For Ba3SrO4 (Pm-3m), the strain along [001] under uniaxial stress was sought at which the calculated density equals 5.566 g/cm³ within 0.007 g/cm³. All runs used optB88-vdW in SIESTA. Runs are restricted to 0, +1.5, +3 and +4.5 %.

A value of 5.708 g/cm³ is obtained in the first run, at 0 %. Given that stretching a crystal usually lowers its density, and that the value so far is too high, the next setting is +3 %. It gives 5.614 g/cm³. Joining the last two runs by a straight line gives an estimate of about +4.5 %, and the closest setting that can be used, +4.5 %, gives 5.568 g/cm³. The result meets the target of 5.566 g/cm³ within the tolerance, which ends the search.